**Choice of the strain along [100] under uniaxial stress for a prescribed transverse strain of Si5Ge6Sn (Pm)**

We determine the strain along [100] under uniaxial stress at which the transverse strain of Si5Ge6Sn (Pm) reaches 0.180 % within 0.040 %, using PET-OMAD-S calculations in UPET 0.3.1. Calculations are available only at the following settings: -1.6, -0.8, +0.8 and +1.6 %.

The search starts at +1.6 %, giving −0.404 %. It is known that a crystal that is stretched in one direction usually shrinks across it. As the value so far is too low, the search moves to −0.8 %, which gives 0.192 %. The target of 0.180 % is thus reached within tolerance after two runs.